Search among crystals that contain zinc for a given maximum zone-centre phonon frequency without LO shift

Sought among 12 crystals that contain zinc: a maximum zone-centre phonon frequency without LO shift of 218.5 cm⁻¹, within 20.0 cm⁻¹. Candidates are calculated one at a time with PET-MAD-S 1.6 in UPET. The candidates with their known mean atomic mass:

| candidate | mean atomic mass (u) |
|---|---|
| Zn2Sn2SbAsP2 (P1) | 78.4 |
| ZnAl6Pd (Pmmm) | 41.7 |
| ZnS (P6_422) | 48.7 |
| ZnCdSe2 (Pmc2_1) | 83.9 |
| Mg2Zn3Te4S (Cm) | 78.7 |
| KZn2Ga (F-43m) | 59.9 |
| Zn2Cd4Te5Se (Pmm2) | 108.1 |
| ZnO (P4_2/mnm) | 40.7 |
| MgZn2 (cubic Laves) | 51.7 |
| ScZn2CuS4 (I-42m) | 45.9 |
| ZnHg2Te2Se (Imm2) | 133.5 |
| MgZn4O5 (I-4m2) | 36.6 |

In earlier results for crystals that contain zinc, mean atomic masses and maximum zone-centre phonon frequencies without LO shift mostly move in opposite directions: a higher mean atomic mass usually means a lower maximum zone-centre phonon frequency without LO shift. This guides the choice. The first candidate, Mg2Zn3Te4S, gives 306.5 cm⁻¹. Above the target, so a higher mean atomic mass is tried next. ZnCdSe2, at 83.9 u, gives 213.1 cm⁻¹. This crystal is the one looked for, and the search ends here.